Our aim is to tune the strain along [11-20] under uniaxial stress until the minimum direct gap of ScGe2SbTe5 (P3m1) equals 0.336 eV within 0.004 eV, with every step computed using rev-vdW-DF2 in VASP. For this question we are restricted to runs at 0, +1.2, +2.4 and +3.6 %.

A first calculation at 0 % returns 0.422 eV. The first run already used a setting at one end of the available range, and its value came out too high. Only settings on one side of it are therefore left to try, so the search moves on to +1.2 %, which gives 0.385 eV.

From the last two points, a straight line hits the target at about +2.8 %. Running at +2.4 %, as close as the settings allow, yields 0.356 eV. A linear estimate from the last two runs places the target at roughly +3.2 %, so the next run is at the nearest available setting, +3.6 %. It gives 0.334 eV. With this result inside the tolerance, the search stops, having taken four runs in total.